### The band gap of crystals that contain tellurium and the choice of a suitable crystal

Among 9 crystals that contain tellurium, one is sought whose band gap equals 1.14 eV within 0.04 eV. The candidates are calculated one after the other with PBE in Quantum ESPRESSO 7.5. The formation energy of each candidate is known from earlier calculations and is listed below.

```
candidate    structure  formation energy (eV/atom)
Zn4TeSeS2           Cm                     -0.6621
Nb4AlTe8         F-43m                     -0.4337
Mg2Cd3Te4Se         Cm                     -0.6733
LiYTeO            P3m1                     -1.8593
ZnCdTeSe         I-4m2                     -0.5220
Hg2TeS            R-3m                      0.0439
Mg7Te5Se2          R3m                     -0.9655
InTe         rock salt                     -0.3045
Ge2Sb2Te5           Cm                     -0.0662
```

Among crystals that contain tellurium, the band gap has in earlier results mostly fallen as the formation energy rises, and the search is guided accordingly.

1. The search begins with Zn4TeSeS2. Its band gap is calculated to be 0.92 eV.
2. Since the value is too low, a candidate with a lower formation energy is chosen, namely Mg7Te5Se2 (-0.9655 eV/atom). The calculation gives 1.81 eV.
3. A straight line through the last two results puts the target at a formation energy of about -0.7371 eV/atom. Of the crystals left, Mg2Cd3Te4Se comes nearest, with -0.6733 eV/atom. It gives 1.11 eV.

As this agrees with the target value of 1.14 eV within the tolerance, this crystal is the one sought.